### Screening crystals of space group P6_3/mmc for a target density

Which of 15 crystals of space group P6_3/mmc has a density of 2.84 g/cm³, within 0.30 g/cm³? We calculate the density with r2SCAN in the unnamed code, one candidate at a time. The table below lists the mean atomic mass of each candidate, which is already known.

| candidate | mean atomic mass (u) |
|---|---|
| PbP3 | 75.0 |
| InSe | 96.9 |
| CaTi2 | 45.3 |
| Na | 23.0 |
| Bi | 209.0 |
| Ti3SiC2 | 32.6 |
| Te | 127.6 |
| BiTe | 168.3 |
| Sc | 45.0 |
| W | 183.8 |
| NaI | 74.9 |
| Sn | 118.7 |
| Y2Sn | 98.8 |
| WTe2 | 146.3 |
| Ge | 72.6 |

Earlier results for crystals of space group P6_3/mmc show that those with a higher mean atomic mass mostly have a higher density. We use this to guide the choice.

Starting with Sn, we get a density of 5.57 g/cm³. The value is too high, so we choose NaI, which has a lower mean atomic mass of 74.9 u. The calculation gives 3.03 g/cm³. The result is within the tolerance, and this crystal is the one the search was after.